LiSc2Ga2 (P4/mbm): finding the biaxial strain in the (100) plane that gives the wanted density

We calculate the density of LiSc2Ga2 (P4/mbm) with r2SCAN in VASP at several values of the biaxial strain in the (100) plane, and stop when it reaches 4.137 g/cm³ within 0.010 g/cm³. At present the workflow accepts just the settings -2.4, -1.2, 0, +1.2 and +2.4 %.

At 0 %, the first calculation yields 4.078 g/cm³. The result so far is too low. Since stretching a crystal usually lowers its density, the search moves to -2.4 %, which gives 4.189 g/cm³. Drawing a straight line through the last two results, we expect the target at about -1.3 %. The closest setting we can use is -1.2 %, which gives 4.131 g/cm³. This lies within the tolerance, and the search closes after three runs.